The strain along [010] under uniaxial stress required for a target volume per atom in CaMgSi2O6 (C2/c)

The aim was to find the strain along [010] under uniaxial stress for which the volume per atom of CaMgSi2O6 (C2/c) equals 11.23 Å³ within 0.01 Å³. All runs used rigid-ion Morse in LAMMPS. Calculations are available only at the following settings: -1.5, -0.75, 0, +0.75 and +1.5 %.

At -1.5 %, the calculation gives 11.18 Å³.

Because stretching a crystal usually gives it more volume, a value that is too low indicates on which side the target lies. The next run was therefore made at -0.75 % and yielded 11.22 Å³. This agrees with the target of 11.23 Å³ within the tolerance, and the search ends after two runs.